### AlN (zinc blende): control of the minimum direct gap by variation of the biaxial strain in the (111) plane

The question addressed here is which biaxial strain in the (111) plane yields a minimum direct gap of 4.326 eV for AlN (zinc blende), within 0.030 eV. It is answered by PBE+D3(BJ)-ATM calculations in the unnamed code. The settings accessible to the calculations are restricted to -2, -1, 0, +1 and +2 %.

Starting at 0 %, the calculation yields 4.149 eV. As the value is too low and one run gives no indication of the direction to take, the calculation is repeated at −1 %, yielding 4.247 eV.

The straight line through the two latest values crosses the target at roughly −1.8 %. Accordingly, −2 % is chosen as the nearest available setting, and 4.330 eV is obtained. Since the deviation from 4.326 eV is within the tolerance, this setting was accepted and the search was terminated after three runs.

All runs described above are listed in the following table in the order in which they were performed.

| strain (%) | minimum direct gap (eV) |
|---|---|
| 0 | 4.149 |
| −1 | 4.247 |
| −2 | 4.330 |